At which strain along [100] under uniaxial stress does the uniaxial stress of LiMnTeSe (Cm) reach −1.09 GPa, within 0.10 GPa? We answer this with a series of PBEsol calculations in VASP 6.6.1. Runs were possible at -3, -1.5, +1.5 and +3 % and at no other settings, which limits the question to these points.

At +1.5 %, the initial run gives 0.59 GPa. The value so far was too high. Because more stretching needs more tensile stress, the next run used −3 %, which gave −1.05 GPa. This lies within the tolerance, so the search ends here.